### Locating a target band gap within crystals of two elements

From a set of 12 crystals of two elements, a crystal with a band gap of 5.31 eV, within 0.20 eV, is to be found by successive HSE06 calculations with VASP 6.6.1. All calculations were carried out on structures previously relaxed with rev-vdW-DF2. The following table gives the mean atomic mass of each candidate, which is known in advance.

| candidate | structure | mean atomic mass (u) |
|---|---|---|
| BSb | P3m1 | 66.28 |
| BN | R3m | 12.41 |
| PtTe2 | CdI2 type | 150.09 |
| CoCl2 | CdI2 type | 43.28 |
| SnSe | NiAs type | 98.84 |
| MnTe2 | CdI2 type | 103.38 |
| MoS3 | Pnma | 48.03 |
| MnI2 | CdI2 type | 102.91 |
| SiC | P6_3/mmc | 20.05 |
| BN | Fmm2 | 12.41 |
| WS2 | Pa-3 | 82.65 |
| ZnO | rock salt | 40.69 |

For crystals of two elements, it is known from earlier results that the band gap is mostly smaller where the mean atomic mass is higher. This relation is applied when candidates are chosen.

A value of 0.00 eV is obtained for PtTe2, the first candidate. Since this result is too low, a crystal with a lower mean atomic mass is selected next: ZnO, with 40.69 u, which gives 2.54 eV. The value falls short of the target, so a candidate with a lower mean atomic mass is chosen. For BN (R3m) (12.41 u), 5.40 eV is obtained. The target of 5.31 eV is thus met by this crystal, and no further candidates were examined.